The question here is at which biaxial strain in the (001) plane the electron–phonon coupling constant of TaC (rock salt) reaches 0.735, within 0.003. Calculations with PBEsol in the unnamed plane-wave code are used to answer it. Only the settings -1.6, -0.8, 0, +0.8 and +1.6 % were available for the runs.

The first run, at 0 %, gives 0.760. Since the value is too high and one run alone cannot show the direction, a second run follows at +0.8 %, giving 0.804.

Drawing a straight line through the last two results puts the target at about -0.45 %, so the next run is at -0.8 %, the nearest setting available. It gives 0.736. This is within the tolerance, so the search ends here.